The task is to find, among 13 crystals that contain phosphorus, a crystal with a band gap of 2.305 eV give or take 0.100 eV. We work through the candidates one by one, using PBE+D3(BJ) in Quantum ESPRESSO. Here are the values of formation energy for the candidates, known from earlier calculations.

```
candidate,structure,formation energy (eV/atom)
LiPO3,R3m,-1.9886
InCuP2Se6,P-31c,-0.1864
Ge2P2Te,P-3m1,0.0961
Cd2SbPS6,Cm,-0.3822
AlPS4,I222,-0.6526
HgPBr,Cm,-0.0715
InPN2,P3m1,0.2910
Al2PBr,R3m,-0.2318
Sb2AsPO8,Pm,-1.5548
SiPCl,Ima2,-0.1683
AlB5P6,P-62m,0.1203
InB3P2N2,P2_1/m,0.0406
Hg2PCl,P3m1,-0.1165
```

When choosing among crystals that contain phosphorus, it helps that a higher formation energy has mostly gone with a smaller band gap in earlier results for such crystals. We let this guide the search.

1. Starting with SiPCl, we find a band gap of 1.405 eV.
2. We are too low, which points to a crystal with a lower formation energy. With -0.6526 eV/atom, AlPS4 fits, and it gives 2.254 eV.

This is the crystal that meets the target, found after two runs.